This search covers 10 crystals that contain tellurium. The target Young's modulus is 35.88 GPa, with a tolerance of 2.00 GPa. One candidate at a time is calculated with MACE-MPA-0, using MACE. Earlier calculations give the volume per atom of each candidate. The table lists them.

| candidate | volume per atom (Å³) |
|---|---|
| Cd4Te2SeS (P3m1) | 32.4 |
| ScBiTeO2 (I4mm) | 18.6 |
| PdPtTe2 (P-3m1) | 22.5 |
| Mg4TeS3 (P3m1) | 25.9 |
| Co2Te3 (R-3) | 20.9 |
| CdPbTeSe (R3m) | 29.4 |
| Mg2Zn2TeSe2S (Fmm2) | 26.0 |
| Ti3Ag2P6TeO24 (R3) | 13.7 |
| Ge7TeSe6 (C2/m) | 23.3 |
| Cd3TeSeS (P3m1) | 31.0 |

Among crystals that contain tellurium, a larger volume per atom mostly goes with a lower Young's modulus. Earlier results show this. We use it to choose the next candidate.

First, PdPtTe2 is calculated. Its Young's modulus is 51.27 GPa.

The value lies above the target. So the next candidate should have a larger volume per atom. We take Mg2Zn2TeSe2S, whose volume per atom is 26.0 Å³. The result is 51.34 GPa.

Against the rule of thumb, Mg2Zn2TeSe2S moved the value away from the target. The volume per atom is therefore not the only thing that matters. The search proceeds. Since the result is too high, the next candidate has a larger volume per atom. It is CdPbTeSe, whose volume per atom is 29.4 Å³. The calculation gives 39.49 GPa.

By a straight line through the last two results, the target lies near a volume per atom of 30.4 Å³. We take Cd3TeSeS, whose volume per atom of 31.0 Å³ is closest among those left. It gives 36.47 GPa.

This value is close enough to 35.88 GPa. The search is complete after four runs.